The goal is an electron affinity of 4.53 eV for BiSb3Te6 (single layer), give or take 0.02 eV. The question is what biaxial strain in its plane gets there. We use PBE calculations in GPAW to find out. Runs were possible at a fixed set of settings only. These were 0, +1, +2 and +3 %.

We start at 0 %. The result is 4.40 eV.

A value that is too low at an end of the range leaves just one direction to go. So the search moves to +2 %. This run gives 4.68 eV.

Fitting a straight line to the last two runs gives about +0.9 %. So the next run is at +1 %. It gives 4.54 eV.

That is within the tolerance, and the search ends.